The aim is to establish, by PBE+D3(BJ) calculations in VASP, the pressure at which the mean nearest-neighbour distance of MoAsI (Pnma) equals 2.606 Å to within 0.001 Å. For this study, calculations are possible at 0, 2, 4 and 6 GPa and at no other setting.

We began at 0 GPa, which gives 2.620 Å.

It is known that pressure usually brings the atoms closer together. As the present value is too high, the next run uses 4 GPa, which returns 2.606 Å.

The value falls within tolerance, which concludes the search after two runs.